The question was which of 11 crystals of space group I4/m had a volume per atom of 13.98 Å³, within 0.50 Å³. I calculated the volume per atom for one candidate at a time with PBE in SIESTA. I already had the mean atomic mass for all candidates:

\begin{tabular}{lr}
\hline
candidate & mean atomic mass (u) \\
\hline
Na4RuO4 & 29 \\
Zr4HfS10 & 58 \\
Sr2TiNbO6 & 41 \\
Zr4HfSe10 & 89 \\
Nb4C5 & 48 \\
Sr2ZrTiO6 & 41 \\
NiIr4Si10 & 74 \\
NiRu4Si10 & 50 \\
Ba4Sr & 127 \\
Zr4HfO10 & 47 \\
Sr2MgWO6 & 48 \\
\hline
\end{tabular}

Among crystals of space group I4/m, earlier results showed mean atomic mass and volume per atom mostly rising together: a higher mean atomic mass usually meant a larger volume per atom. This guided the choice.

My first pick was Nb4C5, with a result of 12.23 Å³. Too low, so I moved to a higher mean atomic mass and tried Zr4HfS10, whose mean atomic mass is 58 u. The result was 20.56 Å³. Joining the last two results with a straight line gave about 50 u for the mean atomic mass needed. I picked NiRu4Si10 (50 u), the nearest one left, and got 14.42 Å³. The result was within the tolerance, so the search among the crystals ended here after three runs.